Setting the mean nearest-neighbour distance of Al3Ni2 (P-3m1) through the strain along [0001] under uniaxial stress

For Al3Ni2 (P-3m1), I look for the strain along [0001] under uniaxial stress at which the mean nearest-neighbour distance comes to 2.4566 Å, within 0.0010 Å, using SevenNet-0 in SevenNet 0.13.0. I can run the calculations at 0, +1, +2 and +3 % and at no other settings.

I start at 0 % and get 2.4388 Å. At this point the result is too low, and stretching a crystal usually moves its atoms apart. That points to +2 %, and the run there gives 2.4539 Å. That is the right direction, but not yet far enough. At +3 %, further on, I get 2.4601 Å. Although 2.4566 Å falls between the results for the neighbouring settings +2 % and +3 %, neither of them comes within the tolerance, so the search ends without a match. Of the two, +2 % comes closest with 2.4539 Å, and interpolating linearly between them puts the target near +2.4 %.

For reference, this table collects every run from the text above, in the order in which I ran them.

| strain (%) | mean nearest-neighbour distance (Å) |
|---|---|
| 0 | 2.4388 |
| 2 | 2.4539 |
| 3 | 2.4601 |